### Search for the share of S replaced by Se at which Cu3AsS4 (P-43m) reaches a given density

Task: find the share of S replaced by Se at which the density of Cu3AsS4 (P-43m) reaches 5.48 g/cm³, within 0.05 g/cm³. Each run calculates the density with HSE06 in the unnamed plane-wave code. Only the settings 0, 25, 50, 75 and 100 % are available for runs.

Run 1 at 25 %: 4.77 g/cm³. The value is too low. With only one run the direction is unknown, so the next run probes 50 % and gives 5.08 g/cm³. Drawing a straight line through the last two runs puts the target at about 82 %. The run at 75 %, nearest to it, gives 5.34 g/cm³. From a straight line through the last two results, the target lies near 88 %. At 100 %, the closest available setting, the result is 5.59 g/cm³. The target 5.48 g/cm³ lies between the results for the neighbouring settings 75 % and 100 %, but neither is within the tolerance. The closest is 100 %, with 5.59 g/cm³. A straight line between the two results reaches the target at about 89 %.